### Dependence of the mean nearest-neighbour distance of ReWSe4 (P2_1/m) on pressure

The question addressed here is at which pressure the mean nearest-neighbour distance of ReWSe4 (P2_1/m) comes to 2.5101 Å within 0.0008 Å. Calculations with PBE+D3(BJ) in VASP provide the answer. Calculations are available only at the settings 0, 2, 4 and 6 GPa.

At 0 GPa, the initial run gives 2.5211 Å. It is known that pressure usually brings the atoms closer together. As the result so far is too high, the search moves to 4 GPa, where the value is 2.5098 Å. With the result inside the tolerance, the search is complete after two runs.